# Screening of crystals of space group Cmc2_1 for a target band gap

Among 11 crystals of space group Cmc2_1, a crystal with a band gap of 3.279 eV, within 0.060 eV, is sought. Candidates are calculated one after the other with PBEsol in the unnamed code.

Earlier calculations provide the mean nearest-neighbour distance of every candidate, as shown below.

```
candidate	mean nearest-neighbour distance (Å)
K2Se3	2.76
Ba2CdAs2	2.93
ZnCd2Te3	2.69
MoP2	2.26
In3AsN2	2.25
TaAlO4	1.84
Mg2SbN3	2.01
Si3SnC2	2.01
Ga2InN3	1.98
Cu2SiS3	2.17
Ga2BP3	2.10
```

Earlier results for crystals of space group Cmc2_1 show that those with a larger mean nearest-neighbour distance mostly have a smaller band gap. This trend is used to guide the choice of candidates. A first calculation was made for Ga2BP3, giving 1.038 eV. The value is too low. The search moves to a smaller mean nearest-neighbour distance. For TaAlO4, with 1.84 Å, the result is 3.300 eV. With this result, the crystal sought is identified, and the search is stopped.